The aim here is to find the biaxial strain in the (111) plane at which the in-plane stress of AgBr (rock salt) equals 0.18 GPa to within 0.04 GPa. The calculations use r2SCAN as implemented in VASP 6.6.1. Calculations are available only at -1, -0.5, +0.5 and +1 %.

The initial run is made at -1 % and gives -0.38 GPa. It is known that more stretching needs more tensile stress. Given a result that is too low, the search continued with -0.5 %, which gave -0.19 GPa. From a linear estimate through the last two points, the target lies at about +0.47 %. The next run therefore uses +0.5 % and gives 0.16 GPa. With this result inside the tolerance, the search is complete.